Which of 11 crystals that contain boron has an estimated Vickers hardness of 14.3 GPa, within 0.6 GPa? The estimated Vickers hardness is calculated with PBEsol in Quantum ESPRESSO, one candidate at a time.

The following table collects the formation energy of the candidates from earlier calculations.

| candidate | structure | formation energy (eV/atom) |
|---|---|---|
| InB3P4 | P-4m2 | −0.1297 |
| B5As2P3 | R3m | −0.2526 |
| InBSbP | P3m1 | 0.1454 |
| AlBP2 | P-4m2 | −0.2527 |
| InBP2 | P-4m2 | 0.0445 |
| InBP2 | R3m | 0.1380 |
| Ga3BP2N2 | P-4m2 | −0.3378 |
| Al3BAs2P2 | P3m1 | −0.2714 |
| GaBP2 | P-4m2 | −0.2060 |
| B2PN | Pmc2_1 | −0.4615 |
| Al2BN3 | P3m1 | −1.1460 |

For crystals that contain boron, previous results suggest a simple guide: where the formation energy is higher, the estimated Vickers hardness is mostly lower. The candidates are picked with this in mind.

1. First calculated is AlBP2, and the result is 11.3 GPa.
2. The result falls short, and the next choice is Ga3BP2N2, whose formation energy of −0.3378 eV/atom is lower. It yields 13.9 GPa.

This crystal meets the target of 14.3 GPa, and the search stops after two runs.